### Which biaxial strain in the (0001) plane brings SnC (P6_3mc) to the wanted volume per atom?

At which biaxial strain in the (0001) plane does the volume per atom of SnC (P6_3mc) come to 16.36 Å³, within 0.02 Å³? We run CHGNet 0.3.0+D3(BJ) calculations in the chgnet package to find out. At present the workflow accepts just the settings -1.6, -0.8, 0, +0.8 and +1.6 %.

We start at 0 % and get 16.12 Å³. The result so far is too low. Since stretching a crystal usually gives it more volume, the search moves to +0.8 %, which gives 16.25 Å³. The last two runs define a straight line that meets the target at roughly +1.48 %. We take +1.6 %, the nearest available setting, and obtain 16.36 Å³. This is within the tolerance, so the search ends.